Finding a crystal with a given mean nearest-neighbour distance among crystals of three elements

We search 14 crystals of three elements for one with a mean nearest-neighbour distance of 2.6869 Å, within 0.0300 Å. One candidate at a time is calculated with rVV10 in the unnamed plane-wave code. The mean atomic mass is known for all candidates and is given below.

```
candidate	structure	mean atomic mass (u)
SnPb2I6	P-3m1	143.83
ZrHf3Se12	Cm	98.40
NiGeSe2	P4mm	72.32
Ag2WSe4	I-42m	102.21
TiPbCl6	Pmma	58.47
CrBN2	P-6m2	22.71
Sc2Ge2S5	P-3m1	43.94
Hg2SeS	Amm2	128.05
Mn2AsBr	P3m1	66.18
Pb3SO6	Cmcm	74.97
Ga2NCl	P3m1	47.23
GePbSe2	Pmc2_1	109.44
Hf3Se2S4	P-3m1	91.29
GaInSe2	P6_3mc	85.62
```

Earlier results for crystals of three elements show that those with a higher mean atomic mass mostly have a larger mean nearest-neighbour distance. This rule guides the choice of the next candidate.

Candidate 1 is CrBN2, with a calculated mean nearest-neighbour distance of 1.6679 Å. The result is below the target. The next choice is a crystal with a higher mean atomic mass: Ag2WSe4, at 102.21 u. It gives 2.4818 Å. Linear estimate from the last two results: mean atomic mass about 122.24 u. The nearest remaining candidate, Hg2SeS at 128.05 u, gives 2.7245 Å. To lower the result, we choose a lower mean atomic mass. The candidate GePbSe2 (109.44 u) gives 2.6762 Å. The result lies within the tolerance around the target, which makes this crystal the answer to the search.